Which of 13 silicon vacancies has a defect formation energy of 5.15 eV, within 0.20 eV? To find out, I calculated the defect formation energy for one candidate at a time. I used PBEsol in GPAW.

Earlier calculations give the outward shift of the neighbours for every candidate. We collect them in the following table.

```
candidate   crystal structure                                                           defect  mean outward shift of neighbours (Å)
TiSiC2                 P6_3mc                                     Si vacancy, cell of 31 atoms                                  0.62
Si2Ge2Sn                   Cm             Si vacancy (next to 3 Ge and 1 Si), cell of 29 atoms                                 −0.55
Ti4Si3Ge                 P2/m                       Si vacancy (site 2 of 3), cell of 31 atoms                                 −0.02
W3MoSi7Ge                Pmm2                       Si vacancy (site 4 of 5), cell of 23 atoms                                 −0.03
W2MoSi6                  C222        Si vacancy (next to 3 Mo, 5 Si and 2 W), cell of 35 atoms                                 −0.06
TaWMoSi6                 Fmm2  Si vacancy (next to 1 Mo, 5 Si, 3 Ta and 1 W), cell of 26 atoms                                  0.00
TiSi2GeO8                Immm                                     Si vacancy, cell of 35 atoms                                  0.16
Si                       C2/m                       Si vacancy (site 1 of 4), cell of 31 atoms                                 −0.31
SiGe3                     R3m                                     Si vacancy, cell of 27 atoms                                 −0.36
TiSi4C5                  P3m1                       Si vacancy (site 1 of 4), cell of 39 atoms                                  0.25
Si3Ge2C5                  R3m                       Si vacancy (site 1 of 3), cell of 39 atoms                                  0.17
TiTaSiGe                 Pmm2                       Si vacancy (8-fold site), cell of 31 atoms                                 −0.06
ScNbSi2Te8                 Cm             Si vacancy (next to 1 Nb and 3 Te), cell of 35 atoms                                  0.02
```

Earlier results for silicon vacancies show a trend. Those with a larger outward shift of the neighbours mostly have a higher defect formation energy. We use this to guide the choice.

The first crystal to be calculated is the Si vacancy in Ti4Si3Ge. It gives 2.36 eV. This result is too low. So the next candidate should have a larger outward shift of the neighbours. I chose the Si vacancy in TiSi4C5, with an outward shift of the neighbours of 0.25 Å. It gives 5.08 eV. This crystal meets the target. No further candidates need to be checked.